Candidates are drawn from 12 crystals of three elements, and for each in turn the mean nearest-neighbour distance is calculated with r2SCAN+rVV10 in VASP. The aim is a value of 2.26 Å, within 0.03 Å. For all candidates the mean atomic mass is available in advance:

```
candidate     structure  mean atomic mass (u)
ZnSnN2              R3m                    53
TaFeSb     half-Heusler                   120
Ga2Ge2Se5         P-3m1                    76
Mo2Se3S            P3m1                    77
TiSiO4            F-43m                    23
MgCd2S3            Immm                    58
ZnPbO2             P4mm                    76
NaInO            P4/mmm                    51
Bi2Te2S             R3m                   141
Ag2ClF           P4/mmm                    68
ZrSiC2              R3m                    36
Ru4Si3C              R3                    63
```

The choice is guided by earlier results for crystals of three elements, in which a higher mean atomic mass is mostly accompanied by a larger mean nearest-neighbour distance.

The first candidate is Mo2Se3S, with a mean nearest-neighbour distance of 2.49 Å.

With the result above the target, MgCd2S3 follows, having a mean atomic mass of 58 u, which is lower. Its result is 2.65 Å.

The result for MgCd2S3 moved away from the target, against the rule of thumb, so the mean atomic mass evidently does not decide the matter alone. With the result above the target, TiSiO4 follows, having a mean atomic mass of 23 u, which is lower. Its result is 1.65 Å.

The straight line through the two most recent results meets the target at a mean atomic mass of about 44 u. Nearest of the rest is NaInO, at 51 u, with a result of 2.26 Å.

That result is within the tolerance, and this crystal is therefore the one sought.